## Searching crystals that contain cadmium for a target mean nearest-neighbour distance

The search covers 11 crystals that contain cadmium and seeks a mean nearest-neighbour distance of 2.521 Å, within 0.030 Å, using PET-OMAD-S in UPET 0.3.1 for one candidate after another. Each candidate comes with a known mean atomic mass, given below.

| candidate | structure | mean atomic mass (u) |
|---|---|---|
| BeCd2Se3 | I-4m2 | 78 |
| TaCd2N3 | C2/m | 75 |
| Cd3Hg3Te2SeS3 | P31m | 114 |
| CdPb3Te4 | R-3m | 156 |
| MgCdF4 | Cmmm | 35 |
| MgCd2Se2S | Imm2 | 73 |
| CdPbAs2 | Aem2 | 117 |
| Cd2Pb6Se5S3 | Pm | 122 |
| AlCdSbS4 | I-4 | 56 |
| In4CdAs4S | R3m | 90 |
| Zn2Cd4Se3S3 | Pm | 76 |

For crystals that contain cadmium, earlier results link a higher mean atomic mass to a larger mean nearest-neighbour distance in most cases. The choice of the next candidate follows this trend.

The first result, for AlCdSbS4, is 2.362 Å. That is too low, so the next candidate has a higher mean atomic mass: MgCd2Se2S, with a mean atomic mass of 73 u. It gives 2.521 Å. This matches the target of 2.521 Å, and the search ends after two runs.